Search over pressure for the target change in volume per atom of ZrMo3N4 (P-3m1)

The goal is the pressure that brings the change in volume per atom of ZrMo3N4 (P-3m1) to -1.76 %, with a tolerance of 0.10 %. The runs use r2SCAN in the unnamed code. The search is limited to the settings 3, 6, 9 and 12 GPa.

A first run at 3 GPa returns -0.91 %. An extreme setting gives the first value, and that value is too high. The search therefore continues on the one remaining side with 9 GPa, which returns -2.60 %. A straight line through the two latest results meets the target near 6.0 GPa, so the next run uses 6 GPa and returns -1.77 %. This value falls within the tolerance, and the search concludes.